Aim of this experiment: find the pressure that brings the effective electron mass of La2MgTiO6 (P2_1/c) to 2.12 mₑ (tolerance 0.01 mₑ). Method: vdW-DF2, as implemented in SIESTA 5.4.2. Before these calculations, all structures were relaxed with PBE. No settings other than 0, 3, 6, 9 and 12 GPa can be used for a run.

At 0 GPa, the first calculation gives 2.34 mₑ. Because the opening run was made at an extreme setting and already gave a value that is too high, the search can only move in one direction. We continue with 6 GPa, which yields 2.15 mₑ.

The direction was right, but the step was too short. The next run is at 9 GPa, further on. It gives 2.12 mₑ. The result is within the tolerance, which completes the search. In total we made three runs.